Sequential PET-OMAD-S calculations in UPET 0.3.1 are used to identify, among 14 crystals of space group P4/mmm that contain carbon, a crystal with a maximum zone-centre phonon frequency without LO shift of 508.36 cm⁻¹ within 6.00 cm⁻¹. From earlier calculations, the candidates have the following volumes per atom:

\begin{tabular}{lr}
\hline
candidate & volume per atom (Å³) \\
\hline
ZrAlC2 & 11.50 \\
TiVCN & 9.10 \\
TiTaCN & 10.21 \\
Zr2CN & 12.23 \\
ZrTaCN & 11.36 \\
HfNbC2 & 11.57 \\
Sr6TeCN2 & 25.06 \\
W2SiC & 12.91 \\
Y6SiPbC2 & 22.17 \\
Sr6CSN2 & 24.30 \\
TiNbCN & 10.23 \\
Nb4CN3 & 10.63 \\
ZrHfC2 & 12.49 \\
Sr6SeCN2 & 24.52 \\
\hline
\end{tabular}

Previous results for crystals of space group P4/mmm that contain carbon establish a tendency for the maximum zone-centre phonon frequency without LO shift to be lower where the volume per atom is larger. The search makes use of this.

Starting with ZrAlC2, the maximum zone-centre phonon frequency without LO shift is 678.24 cm⁻¹. This is above the target, so the next candidate has a larger volume per atom: Sr6TeCN2, with a volume per atom of 25.06 Å³. It gives 482.40 cm⁻¹. From a linear fit to the last two results, the target corresponds to a volume per atom near 23.26 Å³. Sr6CSN2, at 24.30 Å³, is calculated next: 486.92 cm⁻¹. The last value lies below the target. Moving to a smaller volume per atom, Y6SiPbC2 (22.17 Å³) is calculated, and 508.91 cm⁻¹ is obtained. This crystal meets the criterion. The search ends after four runs.